The aim is to find which of 12 crystals that contain iodine has an electronic permittivity of 7.54, to within 0.20. The electronic permittivity is calculated for one candidate at a time with PBE+D3(BJ) in VASP 6.6.1. For reference, the table below lists the minimum direct gap of every candidate from previous calculations.

\begin{tabular}{lrr}
\hline
candidate & structure & minimum direct gap (eV) \\
\hline
LuIO & P4/nmm & 3.483 \\
Sn2I3Br & P3m1 & 1.694 \\
Ag2ICl & P4mm & 1.342 \\
AuI & P4\_2/ncm & 1.658 \\
BiI3 & C2/m & 2.315 \\
AgI & rock salt & 2.519 \\
CsI & CsCl type & 3.967 \\
BeIBr & Ima2 & 4.509 \\
Sr2I3Br & P3m1 & 3.989 \\
ScI3 & P-31m & 2.058 \\
CaI2 & P6\_3mc & 4.146 \\
SnPbI4 & P2/m & 1.876 \\
\hline
\end{tabular}

For crystals that contain iodine, previous results suggest that the electronic permittivity is mostly lower when the minimum direct gap is larger, and the candidates are chosen with this in mind.

1. The search starts with BeIBr, which gives 3.47.
2. As the result is too low, the search moves to a smaller minimum direct gap, choosing AuI (1.658 eV). This gives 7.61.

That matches the target of 7.54, and the search stops after two runs.